There are 11 crystals that contain cadmium to choose from. We want one with a band gap of 2.44 eV, give or take 0.05 eV. We calculate one candidate at a time with PBE in GPAW. The table below lists the formation energy of each candidate. These values come from earlier calculations.

```
candidate           formation energy (eV/atom)
ZnCdCu2O4 (Pm)                           -0.73
CaCdAsI (Pmm2)                           -0.77
MnCdSe2 (I-42d)                          -0.53
Cd3SeC (Pmmm)                             0.45
SrLi2CdH6 (P4/mmm)                       -0.06
Rb2Cd8As3P3 (P2/m)                       -0.23
Cd2B2O5 (P-1)                            -1.84
MgCd3Se2S2 (P3m1)                        -0.80
MgZnCd2Te4 (Cm)                          -0.56
Zn2Cd3HgSe6 (P3m1)                       -0.57
GaCdS2Cl (P2/m)                          -0.55
```

I used a trend from earlier results for crystals that contain cadmium. In these, a higher formation energy mostly comes with a smaller band gap.

The first candidate is Cd3SeC. Its band gap comes out as 0.00 eV. That value is too low. We move to a lower formation energy and take Cd2B2O5, whose formation energy is -1.84 eV/atom. The result is 2.46 eV. This is within the tolerance. So this crystal is the one, found after two runs.